**Tuning the density of La3NbO7 (Cmcm) by biaxial strain in the (001) plane**

Target: density of La3NbO7 (Cmcm) equal to 6.23 g/cm³, tolerance 0.02 g/cm³. Variable: biaxial strain in the (001) plane. Method: PET-OMat-S. Program: UPET. Runs are available only at the following settings: -3.6, -2.4, -1.2 and 0 %.

Run 1, at 0 %: 6.14 g/cm³.
As stretching a crystal usually lowers its density, a value that is too low indicates on which side to continue. The next run uses −1.2 % and yields 6.24 g/cm³.
This value lies within the tolerance around the target of 6.23 g/cm³, so the search stops here.
Between the calculated points, 6.23 g/cm³ would be reached near −1.08 %, as obtained by interpolation.